Matching a required lattice parameter c of ZnIn2Se4 (P-42m) through the share of Se replaced by S

The question was at which share of Se replaced by S ZnIn2Se4 (P-42m) would have a lattice parameter c of 5.664 Å, to within 0.010 Å. Calculations with HSE06 in VASP were used to answer it. The only settings at which runs could be carried out were 0, 25, 50, 75 and 100 %.

The first setting tried was 0 %, and the result was 5.732 Å. The value from the first run was too high, and that run had been made at one end of the range of settings. This left only settings on one side, and of these 50 % was run next, giving 5.579 Å.

The last two runs, joined by a straight line, pointed to about 22 %. Since the nearest available setting was 25 %, the run was made there. It gave 5.669 Å. This met the target: at 25 %, the value was 5.669 Å, after three runs in total.